**Searching crystals of three elements for a target formation energy**

We search 10 crystals of three elements for one with a formation energy of -0.81 eV/atom within 0.07 eV/atom, calculating the formation energy with LDA in SIESTA for one candidate at a time.

Earlier calculations provide the mean nearest-neighbour distance for every candidate, as the following table shows.

```
candidate,structure,mean nearest-neighbour distance (Å)
Al2AuPd,Heusler,2.67
CdCu2O4,R3m,1.94
FeBi2Se4,R-3m,2.75
B4PN3,Cm,1.62
InIrBi,half-Heusler,2.80
Mo3PC2,R32,2.23
Al4GeC2,R3m,2.11
PbZrO3,R3m,2.11
ScBN2,P-3m1,1.82
ZnSO4,F-43m,1.54
```

In earlier results for crystals of three elements, the formation energy is mostly higher where the mean nearest-neighbour distance is larger. This guides which candidate we examine next. A first calculation for ZnSO4 gives -1.56 eV/atom. The value falls short of the target, and we choose CdCu2O4, whose mean nearest-neighbour distance is larger at 1.94 Å. It gives -0.76 eV/atom. This crystal is the one sought, and the search ends.